Which of the crystals of space group Pmm2 has the wanted mean nearest-neighbour distance

This search covers 14 crystals of space group Pmm2. The target is a mean nearest-neighbour distance of 2.984 Å, within 0.030 Å, and each candidate gets its own PBE run in Quantum ESPRESSO.

We already have the mean atomic mass for each crystal, listed below.

| candidate | mean atomic mass (u) |
|---|---|
| Ga3InSbAs3 | 84 |
| TiAl | 37 |
| MnPC | 33 |
| Ga3InSbP3 | 67 |
| Y2AlGaN4 | 41 |
| YScAlInN4 | 41 |
| Mg4PTe2Br | 58 |
| CoRh2Ir | 114 |
| TiGe2SnO6 | 41 |
| ZrWS2 | 85 |
| GaInAsP | 73 |
| BaPbPI | 126 |
| LiAgSnSbAs | 86 |
| Ga3InSbN3 | 61 |

For crystals of space group Pmm2, those with a higher mean atomic mass mostly have a larger mean nearest-neighbour distance. We use this to choose the next candidate. The search begins with LiAgSnSbAs. The result is 2.712 Å. That falls short. A higher mean atomic mass should help, so we take CoRh2Ir with 114 u. It yields 2.658 Å. Against the rule of thumb, CoRh2Ir moves away from the target. The mean atomic mass is not all that matters. Since the result is too low, the next candidate has a higher mean atomic mass: BaPbPI, at 126 u, giving 2.992 Å. That is the crystal we were after. The search ends.